The mean nearest-neighbour distance of CrN (rock salt) should come to 2.070 Å, within 0.001 Å. The strain along [111] under uniaxial stress that achieves this is sought with PBE in VASP. The available settings are -3, -2, -1 and 0 %, and nothing in between can be run.

Starting at 0 % yields 2.076 Å. The value so far is too high. Since stretching a crystal usually moves its atoms apart, the next setting is -1 %. It gives 2.073 Å. A straight line through the last two runs reaches the target near -2.0 %. The nearest available setting is -2 %, which gives 2.070 Å. This lies within the tolerance. Done in three runs.